Here is how I searched the 11 crystals of three elements for one with an isotopically pure lattice thermal conductivity at 300 K of 23.4 W/(m K), to within 1.0 W/(m K). Each isotopically pure lattice thermal conductivity at 300 K was calculated separately with PBEsol in the unnamed plane-wave code.

From earlier calculations, the transverse speed of sound of each candidate is already known, as the table below shows.

```
candidate	structure	transverse speed of sound (km/s)
Ga7Sb3As4	R3m	2.526
LaScO3	P-6m2	2.965
BaWO4	I4_1/a	1.978
Ga3In2P5	R3m	3.062
Al4Sb3As	Amm2	2.735
Ga3In2N5	R3m	3.362
Ga2In5Sb7	R3m	1.983
In2BiAs	I-42d	1.725
Al5InAs6	C222	3.004
LaTaO4	P2/c	2.829
Al3AsP2	P-4m2	3.916
```

For crystals of three elements, earlier results show the transverse speed of sound and isotopically pure lattice thermal conductivity at 300 K mostly rise together: where the transverse speed of sound is higher, the isotopically pure lattice thermal conductivity at 300 K is mostly higher as well. That guided the choice. I started with LaTaO4, whose isotopically pure lattice thermal conductivity at 300 K came out at 6.2 W/(m K). That is too low, so next I took a crystal with a higher transverse speed of sound: Ga3In2N5, whose transverse speed of sound is 3.362 km/s. It gave 56.6 W/(m K). The last two results, joined by a straight line, point to a transverse speed of sound of about 3.011 km/s. Among the remaining crystals Al5InAs6 is closest, with 3.004 km/s, and it gave 23.2 W/(m K). That makes this crystal the one being looked for, and the search stops here.